# Tuning the minimum direct gap of Sr2HfTiO6 (Pmm2) through the strain along [010] under uniaxial stress

This part of the report searches for the strain along [010] under uniaxial stress that gives Sr2HfTiO6 (Pmm2) a minimum direct gap of 2.880 eV, within 0.008 eV, based on calculations with PBE in CP2K. The crystal structures used here had already been relaxed with PBEsol before these calculations were carried out. Only the settings -1, 0, +1 and +2 % were available for the runs.

Starting at -1 %, the calculation returns 2.937 eV. Run one used an end setting and came out too high. That leaves settings on one side only. Next is 0 %, which gives 2.879 eV.

This meets the target of 2.880 eV within the tolerance, which brought the search to an end. If one interpolates between the runs, the value of exactly 2.880 eV would lie at about -0.02 %.